### Searching over share of Be replaced by Mg for a target density in BeTe (zinc blende)

For BeTe (zinc blende) I wanted the share of Be replaced by Mg at which the density reaches 4.626 g/cm³, within 0.060 g/cm³. I searched for it with r2SCAN calculations in VASP. The available settings are 0, 25, 75 and 100 %. No runs are possible between or beyond these values.

My first run was at 0 %. It gave 4.997 g/cm³.

The first run, made at the limit of the available settings, produced a value that was too high. All remaining candidates therefore lay on one side of it, and of these I took 75 %, which gave 4.003 g/cm³.

The last two runs put the target at about 28 % on a straight line. At 25 %, the nearest available setting, I got 4.597 g/cm³.

Since this lies within the tolerance, no further runs were needed. The search took three runs in total.